Among 15 crystals of space group P3m1, which one has a maximum zone-centre phonon frequency without LO shift equal to 333 cm⁻¹, to within 30 cm⁻¹? We answer this by calculating the maximum zone-centre phonon frequency without LO shift of candidates in turn, using PET-MAD-S 1.6 in UPET. The table below gives the bulk modulus of each candidate, taken from earlier calculations.

| candidate | bulk modulus (GPa) |
|---|---|
| Si7Ge2Sn7 | 58 |
| In3SbAsN | 60 |
| SiPbC2 | 146 |
| InAuSb2 | 51 |
| Sc3Al2InN6 | 160 |
| Al3B3Sb5P | 72 |
| ScAlAs2 | 62 |
| Al3In3Sb4N2 | 59 |
| CaZnCdSb2 | 44 |
| Mg2PI | 47 |
| NbSi3C4 | 207 |
| TaW3CN3 | 307 |
| Ge5PbC6 | 163 |
| CsTiTlBr6 | 11 |
| Hf3TiAl2C2 | 132 |

Earlier results for crystals of space group P3m1 show that those with a higher bulk modulus mostly have a higher maximum zone-centre phonon frequency without LO shift. We use this to guide the choice.

The search opens with In3SbAsN, which gives 522 cm⁻¹. Since the value is too high, we choose CsTiTlBr6, with a lower bulk modulus of 11 GPa, and obtain 248 cm⁻¹. From a linear estimate, a bulk modulus of about 26 GPa should hit the target. Of the remaining crystals, CaZnCdSb2 is closest at 44 GPa, and its result is 171 cm⁻¹. The value for CaZnCdSb2 lies further from the target than before. The bulk modulus is evidently not all that counts, and we proceed. To bring the value up, we move to Al3In3Sb4N2, whose bulk modulus of 59 GPa is higher. Its result is 711 cm⁻¹. To bring the value down, we move to Mg2PI, whose bulk modulus of 47 GPa is lower. Its result is 318 cm⁻¹. This crystal is therefore the one we wanted, found after five runs.